Screening point defects in crystals that contain gallium by maximum gap near the Fermi level

Which of 13 point defects in crystals that contain gallium has a maximum gap near the Fermi level of 0.52 eV, within 0.08 eV? We calculate the maximum gap near the Fermi level candidate by candidate with PBE in VASP.

The following table gives the distance to the site's neighbours of the candidates, as obtained in earlier calculations.

| candidate | crystal structure | defect | mean distance to neighbours (Å) |
|---|---|---|---|
| GaP | zinc blende | 12.5% Se | 2.561 |
| Al3GaB2As6 | Cm | Sn-doped, cell of 36 atoms | 2.584 |
| Ga4GeO8 | C2/m | Zn-doped, cell of 26 atoms | 2.094 |
| GaInSeS | – | Te-doped, sheet, cell of 36 atoms | 2.806 |
| Ga3As2P | P3m1 | Be-doped, cell of 24 atoms | 2.263 |
| Al2GaN3 | P6_3mc | Ge-doped, cell of 48 atoms | 1.962 |
| Sc3GaN4 | Pmm2 | Si-doped, cell of 32 atoms | 2.008 |
| InGaZnO4 | R3m | Mg-doped, cell of 28 atoms | 2.013 |
| ScGaO3 | R3c | 8.33% N | 2.144 |
| Ga2AsP | R3m | Sn-doped, cell of 28 atoms | 2.607 |
| AlGa3In2P6 | Cm | 25% Cd | 2.533 |
| AlGa3AsP3 | Amm2 | In-doped, cell of 32 atoms | 2.555 |
| MgGa2O4 | spinel | In-doped, cell of 28 atoms | 2.167 |

Among point defects in crystals that contain gallium, a larger distance to the site's neighbours has mostly gone together with a smaller maximum gap near the Fermi level in earlier results, and the search makes use of this.

The first candidate is GaP with 12.5% Se, and its maximum gap near the Fermi level comes out as 0.88 eV. The result lies above the target. We move to a larger distance to the site's neighbours and choose Sn-doped Ga2AsP (2.607 Å), which yields 0.50 eV. With its value inside the tolerance around the target of 0.52 eV, this crystal completes the search after two runs.